A search among crystals that contain niobium for a prescribed formation energy

The target is a formation energy of -0.64 eV/atom ± 0.05 eV/atom. Among 10 crystals that contain niobium, candidates are calculated one by one using PET-OMat-S (UPET 0.3.1).

Previously calculated mean nearest-neighbour distances for all candidates are as follows.

<table>
<tr><th>candidate</th><th>mean nearest-neighbour distance (Å)</th></tr>
<tr><td>Ti3NbN4 (P4/mmm)</td><td>2.1139</td></tr>
<tr><td>Nb4Cr2C3 (P-3m1)</td><td>2.1130</td></tr>
<tr><td>Ta3NbSe8 (C2/m)</td><td>2.5672</td></tr>
<tr><td>Ta3Nb3W2 (Pmmm)</td><td>2.8277</td></tr>
<tr><td>TaNb7N8 (Fmm2)</td><td>2.2363</td></tr>
<tr><td>Nb2NiPt (P2/m)</td><td>2.6915</td></tr>
<tr><td>YHfNbAl (Pmm2)</td><td>3.0121</td></tr>
<tr><td>Hf3Nb2WN6 (Cmmm)</td><td>2.2078</td></tr>
<tr><td>Nb6P5C (P2/m)</td><td>2.4011</td></tr>
<tr><td>TiTaNb2C2 (P3m1)</td><td>2.1777</td></tr>
</table>

Earlier results for crystals that contain niobium show that a larger mean nearest-neighbour distance mostly accompanies a higher formation energy. This trend guides the choice of candidates.

1. The first candidate, Hf3Nb2WN6, gives a formation energy of -1.19 eV/atom.
2. The last value lies below the target. Moving to a larger mean nearest-neighbour distance, Ta3NbSe8 (2.5672 Å) is calculated, and -0.61 eV/atom is obtained.

With this result, the crystal matching the target of -0.64 eV/atom is found.